The maximum zone-centre phonon frequency without LO shift of crystals that contain strontium and the search for a target value

Among 13 crystals that contain strontium, we search for one with a maximum zone-centre phonon frequency without LO shift of 842.35 cm⁻¹ within 20.00 cm⁻¹, calculating each candidate separately with PBEsol in the unnamed plane-wave code.

For each candidate, the volume per atom was already available from earlier calculations:

```
candidate              volume per atom (Å³)
BaSrHf2O6 (Imm2)                      13.95
Sr2CaMoO6 (I4/m)                      13.53
SrTi2PbO6 (P4mm)                      12.00
SrCdSi (P-6m2)                        26.14
BaSrHfPbO6 (Pmm2)                     14.71
Sr2CdSe2F2 (P-4m2)                    21.66
SrW2O6 (C2/m)                         13.86
BaSrHfTiO6 (P4_2/mmc)                 13.13
SrMgGe (P-6m2)                        27.46
SrF2 (P-62m)                          14.31
Sr2ReGeO6 (P-3m1)                     13.50
SrSO3 (P2_1/m)                        13.90
Sr3SeS2 (P-3m1)                       27.61
```

Among crystals that contain strontium, a larger volume per atom has mostly come with a lower maximum zone-centre phonon frequency without LO shift in earlier results. The search used this to decide which candidate to try.

We start with BaSrHf2O6, which gives a maximum zone-centre phonon frequency without LO shift of 803.86 cm⁻¹. This is too low, so a crystal with a smaller volume per atom is next: BaSrHfTiO6, whose volume per atom is 13.13 Å³. It gives 849.05 cm⁻¹. This is within the tolerance, and the search ended after two runs with this crystal.